The search covers 13 crystals that contain platinum and stops at one whose maximum atomic spin moment is 0.70 μB, within 0.10 μB. Calculations use LDA in FLEUR MaX-R8.1, one candidate per run. The crystal structures were relaxed beforehand with a different method, PBE.

Earlier calculations give the density of states near the Fermi level of each candidate, listed below.

```
candidate           DOS within 0.2 eV of the Fermi level (states/eV per atom)
CoAuPtSn (F-43m)                                                         1.52
Ni2PdPt (Pmmm)                                                           1.73
FeNi2Pt (P-6m2)                                                          1.07
CoNi2Cu4Pt (P4mm)                                                        1.07
FeNi2Pt (Pmm2)                                                           0.95
NiPt (P4/mmm)                                                            1.74
MnGaPt (P6_3/mmc)                                                        0.66
CoPt (P4/mmm)                                                            1.22
Co2PdPt (Cmmm)                                                           1.28
FePt3 (Cu3Au type)                                                       1.26
MnInPt (P6_3/mmc)                                                        0.65
Ni3Pt (Fm-3m)                                                            1.91
CoPt (R-3m)                                                              1.14
```

The choice of candidate follows a trend from earlier results for crystals that contain platinum: where the density of states near the Fermi level is higher, the maximum atomic spin moment is mostly smaller.

The first run, for FePt3, yields a maximum atomic spin moment of 3.14 μB.

Since the value is above the target, a crystal with a higher density of states near the Fermi level is chosen next. This is Ni3Pt, at 1.91 states/eV per atom, and it gives 0.00 μB.

The last two results define a straight line that meets the target at a density of states near the Fermi level of about 1.77 states/eV per atom. The nearest remaining candidate, NiPt at 1.74 states/eV per atom, yields 0.64 μB.

This crystal meets the target of 0.70 μB, found after three runs.